Screening crystals that contain hafnium for a given maximum zone-centre phonon frequency without LO shift

Which of the 14 crystals that contain hafnium has a maximum zone-centre phonon frequency without LO shift within 20.00 cm⁻¹ of 822.07 cm⁻¹? I calculated the candidates in turn with MACE-MPA-0, using MACE 0.3.16. For guidance, the table gives the known mean atomic mass of every candidate.

```json
[
  {"candidate": "HfCoNiSi2 (I-4m2)", "mean atomic mass (u)": 70.46},
  {"candidate": "Hf3Ti2C5 (Immm)", "mean atomic mass (u)": 69.13},
  {"candidate": "Hf3TiC4 (Pm-3m)", "mean atomic mass (u)": 78.92},
  {"candidate": "Hf2SiGeO8 (Cmmm)", "mean atomic mass (u)": 48.81},
  {"candidate": "HfIr2MoSi2 (Pmn2_1)", "mean atomic mass (u)": 119.17},
  {"candidate": "ZrHf3O8 (P1)", "mean atomic mass (u)": 62.89},
  {"candidate": "Zr2HfTa5Si4 (Cmm2)", "mean atomic mass (u)": 114.84},
  {"candidate": "HfGeO4 (P2_1/c)", "mean atomic mass (u)": 52.52},
  {"candidate": "NaLaHf2Se6 (Amm2)", "mean atomic mass (u)": 99.27},
  {"candidate": "Hf2WC3 (I4/mmm)", "mean atomic mass (u)": 96.14},
  {"candidate": "HfTiV2O8 (Cm)", "mean atomic mass (u)": 38.02},
  {"candidate": "HfWO5 (I4mm)", "mean atomic mass (u)": 63.19},
  {"candidate": "Hf5NbC4 (P-3m1)", "mean atomic mass (u)": 103.34},
  {"candidate": "ZrHfSiO6 (P3m1)", "mean atomic mass (u)": 43.75}
]
```

For crystals that contain hafnium, previous results indicate that the mean atomic mass and the maximum zone-centre phonon frequency without LO shift tend to move in opposite directions: where the mean atomic mass is higher, the maximum zone-centre phonon frequency without LO shift is mostly lower. This informs the order of candidates.

1. The calculation for ZrHf3O8, the first candidate, gives 693.71 cm⁻¹.
2. Since the result is below the target, I chose a crystal with a lower mean atomic mass, namely ZrHfSiO6 (43.75 u), which gave 793.77 cm⁻¹.
3. Draw a straight line through the last two points. It reaches the target at a mean atomic mass of roughly 38.34 u. HfTiV2O8, at 38.02 u, is the closest match left. It gives 832.54 cm⁻¹.

That matches the target of 822.07 cm⁻¹, so this crystal is the one looked for.